**Finding the uniaxial strain along z that gives CdS (wurtzite) a target band gap**

Using PBEsol in the unnamed plane-wave code, I searched for the uniaxial strain along z that gives CdS (wurtzite) a band gap of 1.07 eV, within 0.01 eV. My calculations cover 0, +0.6, +1.2, +1.8, +2.4 and +3 % and nothing else.

The run at 0 % comes first and gives 1.09 eV.

At the extreme setting used first, the computed value is too high. The remaining settings lie on a single side, and +0.6 % is taken next. It gives 1.07 eV. This result is within the tolerance, which ends the search after two runs.